HfGaCo (P-62m): formation energy against share of Co replaced by Zn

Aim: find the share of Co replaced by Zn at which HfGaCo (P-62m) has a formation energy of -0.42 eV/atom, within 0.01 eV/atom, using PBEsol in VASP. Settings are limited to 0, 33.3, 66.7 and 100 %.

A first run at 33.3 % yields -0.56 eV/atom. This is below the target. With a single run the direction is unclear, so 66.7 % is tried next: -0.41 eV/atom.

This is within tolerance of the target, so the search ends. Exactly -0.42 eV/atom would lie at about 64.5 %, interpolated between runs.